The question was which of 12 crystals of three elements has a band gap of 2.2 eV, within 0.1 eV. The band gap had to be calculated with HSE06 in PySCF 2.15.1 for one candidate at a time. All structures had first been relaxed with r2SCAN, and the calculations were made on those.

Each candidate's mean atomic mass, known in advance, is given below:

<table>
<tr><th>candidate</th><th>structure</th><th>mean atomic mass (u)</th></tr>
<tr><td>Ca3ZnO4</td><td>Pm-3m</td><td>31</td></tr>
<tr><td>CsAu3S2</td><td>P-3m1</td><td>131</td></tr>
<tr><td>GaAlN2</td><td>P3m1</td><td>31</td></tr>
<tr><td>TaNb3P4</td><td>Cm</td><td>73</td></tr>
<tr><td>KNbO3</td><td>R3m</td><td>36</td></tr>
<tr><td>PbZrO3</td><td>cubic perovskite</td><td>69</td></tr>
<tr><td>Hg2SeS</td><td>P3m1</td><td>128</td></tr>
<tr><td>Ca3GeO</td><td>Pm-3m</td><td>42</td></tr>
<tr><td>La2AsN</td><td>P4/mmm</td><td>92</td></tr>
<tr><td>In2AsP</td><td>R3m</td><td>84</td></tr>
<tr><td>Cd2HgS3</td><td>P3m1</td><td>87</td></tr>
<tr><td>Ba3SnO</td><td>Pm-3m</td><td>109</td></tr>
</table>

Earlier results for crystals of three elements show that those with a higher mean atomic mass mostly have a smaller band gap. I used this to guide the choice of candidates. I began with Cd2HgS3, whose band gap came out as 1.1 eV. As the value was too low, I moved to TaNb3P4, whose mean atomic mass of 73 u is lower. It gave 0.0 eV. The result for TaNb3P4 moved away from the target, against the rule of thumb, so the mean atomic mass is evidently not all that counts. I continued the search nonetheless. As the value was too low, I moved to Ca3ZnO4, whose mean atomic mass of 31 u is lower. It gave 2.2 eV. The target is met by Ca3ZnO4, at 2.2 eV, after three runs in all.